# Linear thermal expansion coefficient at 300 K of Mg2Pb (antifluorite) as a function of share of Pb replaced by Ge

At which share of Pb replaced by Ge does the linear thermal expansion coefficient at 300 K of Mg2Pb (antifluorite) reach 15.9 ×10⁻⁶/K, within 0.2 ×10⁻⁶/K? Calculations with PBEsol in VASP answer this. Calculations can be done for 0, 25, 50, 75 and 100 % and for no other setting.

The search begins with a run at 100 %, which gives 15.4 ×10⁻⁶/K. The first run sat at the edge of the available settings. Its value came out too low. All remaining candidates lie on one side, and 75 % is next. It yields 16.2 ×10⁻⁶/K. The target of 15.9 ×10⁻⁶/K lies between the results for 75 % and 100 %. Neither result is within the tolerance. The closer one is 75 %, with 16.2 ×10⁻⁶/K. A straight line between the two results reaches the target at about 84 %.